In this example, the question is which of 8 crystals that contain lead has a band gap of 0.6 eV, within 0.1 eV. We calculate the band gap for one candidate at a time, using r2SCAN in VASP 6.6.1.

Earlier calculations give the mean nearest-neighbour distance of each candidate, listed in the table below.

\begin{tabular}{lrr}
\hline
candidate & structure & mean nearest-neighbour distance (Å) \\
\hline
Pb5Se2S3 & Immm & 2.9990 \\
TaInPb2O6 & I4/m & 2.1360 \\
NbPb2BiO6 & Pmm2 & 2.0831 \\
Li2PbO2 & C2/c & 1.9095 \\
CdPb5Te6 & C2/m & 3.1609 \\
Pb3BiN & Pm-3m & 2.7561 \\
Zn2PbTe2Se & Imm2 & 2.6541 \\
Al2Pb & I4/mmm & 2.9257 \\
\hline
\end{tabular}

What do earlier results for crystals that contain lead tell us? Mostly, a larger mean nearest-neighbour distance goes together with a smaller band gap, and we will let this guide the choice.

First on the list is NbPb2BiO6, which gives a band gap of 1.7 eV. That is too high, so next is a crystal with a larger mean nearest-neighbour distance: Zn2PbTe2Se, at 2.6541 Å. It gives 1.1 eV. From the last two results, a linear estimate points to a mean nearest-neighbour distance of roughly 3.1299 Å. We try CdPb5Te6, whose mean nearest-neighbour distance of 3.1609 Å is nearest, and obtain 0.6 eV. That value is close enough to the target of 0.6 eV, and this crystal is the one the search was after. It took three runs.